For Si2GeSnO8 (Pm) I wanted the biaxial strain in the (001) plane at which the density reaches 5.69 g/cm³, within 0.01 g/cm³. I searched for it with PBEsol calculations in the unnamed plane-wave code. The available settings are -1.5, -0.75, 0, +0.75 and +1.5 %. No runs are possible between or beyond these values.

My first run was at 0 %. It gave 5.61 g/cm³.
The current value is too low. Stretching a crystal usually lowers its density, so I chose -1.5 % as the next setting. It gave 5.69 g/cm³.
Since this lies within the tolerance, no further runs were needed. The search took two runs in total.